Goal: find among 12 crystals that contain chlorine one with an elastic constant C11 of 57.48 GPa within 3.00 GPa. Candidates are calculated one after another using SevenNet-l3i5 in SevenNet. For each candidate, the formation energy is already known from earlier calculations. The values are:

| candidate | formation energy (eV/atom) |
|---|---|
| Cs2LiLuCl6 (R-3m) | -2.18 |
| Pt2NCl (P4_2) | 0.37 |
| Rb2WCl6 (Fm-3m) | -1.43 |
| LiCuCl2 (P4/mmm) | -1.05 |
| Li5Br4Cl (I4/mmm) | -1.66 |
| CdPtCl6 (R-3) | -0.65 |
| Cs2WCl6 (Fm-3m) | -1.47 |
| Zn2PCl (P-6m2) | -0.23 |
| Sc2Co2N3Cl3 (P-6m2) | -0.74 |
| In2Pd3PCl (R3m) | -0.49 |
| K2ReCl2F4 (P4/mmm) | -1.70 |
| KPbCl3 (cubic perovskite) | -1.47 |

Known trend for crystals that contain chlorine: formation energy and elastic constant C11 mostly rise together. The choice of candidates follows this. First: In2Pd3PCl. Result: 97.46 GPa. That is too high. Next comes a crystal with a lower formation energy: LiCuCl2, at -1.05 eV/atom. It gives 62.58 GPa. The two latest results on a straight line point to a formation energy near -1.13 eV/atom. Of the remaining crystals, Rb2WCl6 is closest, with -1.43 eV/atom. It gives 13.60 GPa. No crystal found. Expected formation energy: between -1.43 eV/atom and -1.05 eV/atom, going by the results and the rule used to guide the search. No candidate left to try lies in that interval. Best result was LiCuCl2, with 62.58 GPa.